# Which of the films that contain scandium meets a target electron affinity

Target: an electron affinity of 4.3 eV, within 0.1 eV. Candidates: 12 films that contain scandium. Method: PBEsol in CP2K, one candidate per run.

The table lists the band gap for each candidate, taken from earlier calculations.

| candidate | crystal structure | film | band gap (eV) |
|---|---|---|---|
| Sc4Al2Ga3N9(10-10) | – | 8 Å, Al at the surface | 0.6 |
| LuScO3(001) | C2/m | 17.6 Å | 3.7 |
| Sc2GeTe4(100) | I-4m2 | 8.7 Å | 0.5 |
| ScGaN2(010) | Pmc2_1 | 17.8 Å | 1.8 |
| ScTaO4(001) | P2/c | 7.7 Å | 3.0 |
| YSc2Cu3O6(11-20) | – | 10 Å, Y at the surface | 2.0 |
| LiScO2(001) | P4_12_12 | 4.9 Å | 3.3 |
| Sc4AlN5(110) | C2/m | 8.8 Å | 0.7 |
| Y2ScInN4(110) | P4mm | 4.7 Å | 0.9 |
| Sc5AlN6(10-10) | P31m | 5.4 Å | 1.1 |
| Y2Sc4Ga3N9(10-10) | – | 8 Å, Y at the surface | 0.9 |
| ScZnAlO4(11-20) | R3m | 8.1 Å | 2.5 |

Within films that contain scandium, earlier results indicate that the electron affinity is mostly smaller where the band gap is larger. This guides which candidate comes next.

The search starts with ScGaN2(010), which gives 2.1 eV.

Since the result lies below the target, Sc2GeTe4(100) comes next, with a smaller band gap of 0.5 eV. Its value is 4.3 eV.

The search ends here. This crystal meets the target of 4.3 eV.